### Searching among crystals of two elements for a given density

Which of 13 crystals of two elements has a density of 8.43 g/cm³, to within 0.30 g/cm³? We calculate the density with PBE in VASP 6.6.1, one candidate at a time.

The table below lists the mean atomic mass of each candidate, which is already known.

| candidate | mean atomic mass (u) |
|---|---|
| Zr2B3 (P-6m2) | 43.0 |
| MnSi3 (P4/mmm) | 34.8 |
| GaTl (rock salt) | 137.1 |
| Mg8H (I-4m2) | 21.7 |
| ZnOs2 (P6_3/mmc) | 148.6 |
| ScPb2 (I4/mmm) | 153.1 |
| SbP2 (C2/c) | 61.2 |
| CaH (Cmcm) | 20.5 |
| NbC2 (R-3m) | 39.0 |
| Ag3F (Fm-3m) | 85.7 |
| SnH (P4/nmm) | 59.9 |
| Mg4Se (P1) | 35.2 |
| GdMn3 (Cu3Au type) | 80.5 |

A useful guide comes from earlier results for crystals of two elements. Those with a higher mean atomic mass mostly have a higher density, so we pick candidates with this in mind. First we calculate SbP2 and find 4.20 g/cm³. Too low, then, and so the next candidate should have a higher mean atomic mass. We take Ag3F (85.7 u) and find 8.62 g/cm³. That is close enough to the target of 8.43 g/cm³, so this crystal is our answer.